Which of 13 crystals that contain manganese has a density of 7.7 g/cm³, within 0.2 g/cm³? To answer this, we calculate the density of one candidate after another with PBE in VASP.

The table below gives the mean atomic mass of every candidate, which is known beforehand.

| candidate | mean atomic mass (u) |
|---|---|
| YMn2O4 (R-3m) | 38 |
| KMnO2 (I-42d) | 32 |
| MnZn5Te4Se2 (Cm) | 88 |
| K6MnCl8 (Fm-3m) | 38 |
| MnAlNi (P6_3/mmc) | 47 |
| TiMnN (I-4m2) | 39 |
| MnB2 (P6/mmm) | 26 |
| CaMn2Sb2 (P-3m1) | 79 |
| MnZn2Cu (P4/mmm) | 62 |
| MnAs (Pnma) | 65 |
| Sr2HfMnO6 (P4/mmm) | 50 |
| Mn2CoAuSb2 (R3m) | 102 |
| MnFeTe2 (P-3m1) | 91 |

Earlier results for crystals that contain manganese show that those with a higher mean atomic mass mostly have a higher density as well. This guides the choice of the next candidate. The first candidate is MnZn5Te4Se2. Its density comes out as 5.2 g/cm³. As the result is too low, we proceed to Mn2CoAuSb2, whose mean atomic mass of 102 u is higher. The calculation gives 8.8 g/cm³. Joining the last two results by a straight line, we expect the target at a mean atomic mass of roughly 98 u. Among the candidates left, MnFeTe2 (91 u) is nearest, and its result is 7.6 g/cm³. The result matches the target of 7.7 g/cm³ within the tolerance, so this is the crystal we were looking for.